### CaMnSi (P4/nmm): setting the volume per atom through the choice of strain along [001] under uniaxial stress

Which strain along [001] under uniaxial stress brings the volume per atom of CaMnSi (P4/nmm) to 20.228 Å³, within 0.020 Å³? Calculations with PBE in GPAW 26.7.0 can answer this. Runs are possible at -0.75, 0, +0.75 and +1.5 % and at no other settings.

At 0 %, the calculation gives 20.041 Å³. At this point the result is too low. It is known that stretching a crystal usually gives it more volume, so the search moves to +0.75 %. This gives 20.137 Å³. A straight line through the last two runs reaches the target at about +1.46 %. The nearest available setting is +1.5 %, which gave 20.240 Å³. With the result inside the tolerance, the search stops at this point.